The target is a minimum direct gap of 2.744 eV for CaSnBi2O6 (R-3), to within 0.010 eV. The setting varied is biaxial strain in the (0001) plane, and each run uses PBE in VASP. Calculations are available only at the following settings: -1.5, -0.75, 0, +0.75 and +1.5 %.

At −0.75 %, the starting point, the result is 2.675 eV. This is too low. A single run does not show which way to go, so a second run is made at 0 %. It gives 2.743 eV. Here the result is close enough to 2.744 eV to fall within the tolerance, which ends the search.